The aim is to find, among 12 crystals of 5 elements, one with a transverse speed of sound of 2.7 km/s within 0.1 km/s. Candidates are calculated one after the other with MACE-MPA-0 in MACE 0.3.16. For each candidate, the mean nearest-neighbour distance from earlier calculations is given in the table.

```
candidate	structure	mean nearest-neighbour distance (Å)
NaAl2Ag3B2S8	C2	2.1540
ZnCuAgSnS4	I-4	2.3691
MgZnCdHgSe4	Pm	2.5719
Zr2HfMoC2N2	Cm	2.2314
HfSiGeSnO8	P2	1.7974
Mg2Zn2Ge3SnO12	R3	1.9497
In6Sb2As2PN	P1	2.4842
BaSrTaSnO6	P4/mmm	2.2048
ZrHfSiGeS8	I-4	2.2885
HfTiTa4Nb4C10	P2/m	2.2281
MgSc2Al2CdO8	Pm	1.9576
BaSrZrRuO6	F-43m	2.2013
```

The choice is guided by earlier results for crystals of 5 elements, in which a larger mean nearest-neighbour distance mostly coincides with a lower transverse speed of sound. For the first candidate, HfTiTa4Nb4C10, the transverse speed of sound comes out as 4.4 km/s. The value is too high, so we turn to MgZnCdHgSe4, whose mean nearest-neighbour distance is larger at 2.5719 Å. Its result is 1.7 km/s. From a straight line through the two latest results, the target corresponds to a mean nearest-neighbour distance of roughly 2.4446 Å. Among the remaining crystals, In6Sb2As2PN (2.4842 Å) is closest. Its result is 2.0 km/s. A straight line through the last two results puts the target at a mean nearest-neighbour distance of about 2.2796 Å. Of the remaining candidates, ZrHfSiGeS8 comes nearest (2.2885 Å) and gives 2.7 km/s. This result lies within the tolerance, so this crystal is the one looked for.